This memo covers a search through 11 films that contain copper for a surface energy of 0.73 J/m², with a tolerance of 0.03 J/m². I run PET-MAD-S 1.6+D3(BJ) calculations in UPET on one candidate at a time. The table below lists the mean nearest-neighbour distance of each candidate from earlier calculations.

| candidate | crystal structure | film | mean nearest-neighbour distance (Å) |
|---|---|---|---|
| CuInS2(110) | I-42d | 5.9 Å | 2.28 |
| GaCu2BSe4(100) | I-4 | 10.8 Å | 2.16 |
| InCuSe2(110) | I-42d | 4.2 Å | 2.44 |
| CuI(110) | zinc blende | 8.4 Å | 2.54 |
| AlCuS2(110) | I-42d | 7.5 Å | 2.21 |
| GaCuS2(110) | I-42d | 9.5 Å | 2.24 |
| CuAgBrCl(11-20) | P3m1 | 4.0 Å | 2.32 |
| Cu2SiS3(100) | Cmc2_1 | 16.2 Å | 2.16 |
| GaCuSe2(110) | I-42d | 8.0 Å | 2.36 |
| AlCuTe2(11-20) | P3m1 | 8.5 Å | 2.56 |
| InCuO2(10-10) | R-3m | 6.8 Å | 1.87 |

Earlier results for films that contain copper show that those with a larger mean nearest-neighbour distance mostly have a lower surface energy. This relation guides the choice among the candidates. The first candidate is CuI(110), with a surface energy of 0.30 J/m². That is too low, so the next candidate should have a smaller mean nearest-neighbour distance. I chose CuAgBrCl(11-20), whose mean nearest-neighbour distance is 2.32 Å. It gives 0.23 J/m². Contrary to the rule, CuAgBrCl(11-20) ends up further from the target. Mean nearest-neighbour distance does not decide everything, and the search goes on. Since the result is below the target, I picked a crystal with a smaller mean nearest-neighbour distance: GaCu2BSe4(100), at 2.16 Å. It gives 1.09 J/m². A straight line through the last two points gives a target mean nearest-neighbour distance of roughly 2.23 Å. Among those left, GaCuS2(110) is closest at 2.24 Å, and its result is 0.72 J/m². That is within tolerance of the target, so this is the crystal the search was for.